At what thickness of a film with (100) faces does the ionisation energy of Na2MgCl4 (Pbam) reach 7.96 eV, to within 0.01 eV? This is answered with a series of HSE06@PBE calculations in GPAW. The geometries used here were obtained from an earlier relaxation with PBEsol. Only the settings 6.9, 10.3, 13.7 and 17.2 Å are available for runs in this workflow.

Starting at 10.3 Å gives a value of 7.80 eV.

Since the value is too low and one run gives no sense of direction, 6.9 Å is tried next. The result is 7.96 eV.

With this value inside the tolerance, the workflow finishes.